The aim is to find the strain along [1-100] under uniaxial stress at which WSe2 (P6_3/mmc) has a minimum direct gap of 1.59 eV, to within 0.01 eV. Calculations use PBE+D3(BJ) in GPAW 26.7.0. We can run the calculation at -1, 0, +1 and +2 %, but not at any other setting.

The first run, at 0 %, gives 1.56 eV.

The first value is too low, and one point gives no direction. The run at -1 % returns 1.61 eV.

The search ends without a match. Settings -1 % and 0 % are neighbours, and their results enclose 1.59 eV, yet both fall outside the tolerance. Closest is -1 % at 1.61 eV. Linear interpolation puts the target near -0.6 %.